Our goal is a density of states at the Fermi level of 0.13 states/eV per atom, within 0.02 states/eV per atom, among 8 crystals that contain yttrium. We compute the density of states at the Fermi level of one candidate after another with PBEsol in Quantum ESPRESSO.

Below we list the mean atomic mass of the candidates, known beforehand.

```
candidate   structure  mean atomic mass (u)
LaYPt4Si4        P4mm                112.05
YInN2          P4/mmm                 57.94
YAlInP3          I4mm                 53.94
YAlInSb3         I4mm                 99.33
YB6             Pm-3m                 21.97
YZr3HfAlN2       P3m1                 74.51
YAlInAs3         I4mm                 75.91
YAl2Si2         P-3m1                 39.81
```

For crystals that contain yttrium, earlier results link a higher mean atomic mass to a higher density of states at the Fermi level in most cases. We let this steer the search.

For YAl2Si2, our first candidate, the density of states at the Fermi level is 0.32 states/eV per atom. The value is too high. Next comes YB6, whose mean atomic mass of 21.97 u is lower, and it gives 0.12 states/eV per atom. The result lies within the tolerance of the target, which makes this the crystal we seek.